The question was which of 11 crystals of space group I4mm that contain oxygen has a density of 5.2 g/cm³, within 0.2 g/cm³. We calculated the density for one candidate at a time with PBEsol in VASP. The table below gives the known mean atomic mass of each candidate.

```
candidate   mean atomic mass (u)
KNa2LiO2                   20.67
ZrGe2SnO6                  45.12
SrZnOsO4                   58.18
CaCuPbO4                   53.55
Ca4AsPO                    40.32
Li2TlCuO2                  52.30
ZnSnO2                     54.02
TiAlBi2O6                  58.88
HfRuPb2O6                  79.00
Zr3HfSi4O4                 52.37
BaSrIrO4                   68.74
```

Earlier results for crystals of space group I4mm that contain oxygen showed that those with a higher mean atomic mass mostly have a higher density. This guided the choice of candidates.

The first candidate was SrZnOsO4, and its density came out as 7.5 g/cm³. Too high. The next candidate, Ca4AsPO, had a lower mean atomic mass of 40.32 u and came out at 3.1 g/cm³. A linear estimate gave about 48.84 u for the mean atomic mass. The closest candidate left was Li2TlCuO2, with 52.30 u, and it came out at 7.0 g/cm³. Joining the last two results by a straight line gave a mean atomic mass of about 46.77 u. We took ZrGe2SnO6, the nearest remaining candidate at 45.12 u, and got 5.5 g/cm³. The search ended without a match. Based on the results so far and the rule that guided the search, the wanted crystal should have had a mean atomic mass between 40.32 u and 45.12 u, but none of the untried candidates fell in that range. The closest result was that of ZrGe2SnO6, at 5.5 g/cm³.